### Volume per atom of W2MoO9 (Cmmm) as a function of biaxial strain in the (010) plane

For W2MoO9 (Cmmm), we look for the biaxial strain in the (010) plane that brings the volume per atom to 14.342 Å³, to within 0.050 Å³, using LDA calculations in SIESTA. For this, the options are -4.5, -3, -1.5 and 0 %, with nothing outside that list.

We start at 0 %, which gives 14.704 Å³.

So far the result is too high, and stretching a crystal usually gives it more volume. That points to −1.5 %, and the run there gives 14.335 Å³.

That falls within tolerance, which finishes the search in two runs.

An interpolation between the runs puts the exact value of 14.342 Å³ at about −1.47 %.